For Zr2TiSiO8 (I-4m2), I searched for the biaxial strain in the (001) plane that gives a volume per atom of 12.225 Å³, within 0.030 Å³. The runs used PBE in Quantum ESPRESSO. The settings available to me are -2, -1, 0, +1 and +2 %, and nothing in between.

At 0 %, the first result is 11.878 Å³.

The current value is too low. The relevant fact here is that stretching a crystal usually gives it more volume. Following it, the next setting is +2 %. That run gives 12.205 Å³.

This is close enough to 12.225 Å³. The search ends after two runs.